This search finds the pressure for which CrFe4SiB2 (I4/mcm) reaches a mean nearest-neighbour distance of 2.0869 Å, with a tolerance of 0.0010 Å. Runs use PBEsol in GPAW. Permitted settings for the runs are 0, 2.5, 5 and 10 GPa. Intermediate values are not available.

Starting at 0 GPa gives 2.0926 Å.

The current value is too high, and pressure usually brings the atoms closer together. The search therefore moves to 5 GPa. The result there is 2.0827 Å.

From a straight line through the last two points, the target lies near 2.9 GPa. At 2.5 GPa, the nearest setting, the result is 2.0875 Å.

The result lies within the tolerance, and no further runs are needed.